The question is at which biaxial strain in the (0001) plane the mean nearest-neighbour distance of Ni2AuPtSi2 (P3m1) reaches 2.315 Å, within 0.001 Å. Calculations with PET-OMAD-S in UPET answer it. Only the settings -1.5, -1, -0.5 and 0 % are available for runs.

The first run is made at -0.5 %. It gives 2.319 Å. The current value is too high. It is known that stretching a crystal usually moves its atoms apart. The next setting is chosen on that basis. The run uses -1.5 %. It gives 2.312 Å. Drawing a straight line through the last two runs puts the target at about -1.07 %. The run is made at -1 %, as close as possible. It gives 2.315 Å. This lies within the tolerance. The search ends after three runs.